We look for the pressure that brings the density of Mo2SiGe3 (Pm) to 8.40 g/cm³, with a tolerance of 0.04 g/cm³. Each run uses r2SCAN in VASP 6.6.1. For this task, you pick your runs from 0, 5, 10 and 15 GPa and from nothing else.

A first calculation at 10 GPa gives 8.32 g/cm³.

So far the result is too low. We know that pressure raises the density. This tells us which side to search, and the next run uses 15 GPa, which gives 8.50 g/cm³. No setting reaches the target of 8.40 g/cm³. The neighbouring settings 10 GPa and 15 GPa give results on either side of it, but neither lies within the tolerance. The closer one is 10 GPa, with 8.32 g/cm³. A straight line between the two results crosses the target at about 12.2 GPa.